We have been determining, by calculation with PET-MAD-S 1.6 in UPET, which biaxial strain in the (0001) plane gives Be (hcp) a mean nearest-neighbour distance of 2.2232 Å to within 0.0010 Å. The calculations could only be carried out at -1.6, -0.8, 0, +0.8 and +1.6 %, so the answer has to be read from these settings.

The first run, at 0 %, gave 2.2137 Å. The value obtained so far was too low, and since stretching a crystal usually moves its atoms apart, the search moved to +1.6 %, which gave 2.2253 Å. The results at 0 % and +1.6 % lie on either side of the target, so we continued at +0.8 %, between them, obtaining 2.2195 Å. With the neighbouring settings +0.8 % and +1.6 % bracketing the target of 2.2232 Å but neither result within the tolerance, the search concluded without success. Of the two, +1.6 % came nearest, at 2.2253 Å. Linear interpolation between them gives an estimate of about +1.31 %.